At which strain along [001] under uniaxial stress does InP (zinc blende) have a volume per atom of 26.463 Å³, to within 0.020 Å³? Calculations with GFN1-xTB in tblite 0.8.0 are used to answer this. The available settings are -3, -1.5, 0, +1.5 and +3 %, and runs at settings in between are not possible.

At 0 %, the first result is 26.662 Å³. At present the value is too high. Physics tells us that stretching a crystal usually gives it more volume, so -3 % comes next. Its result is 26.465 Å³. Being within the tolerance, this result concludes the search.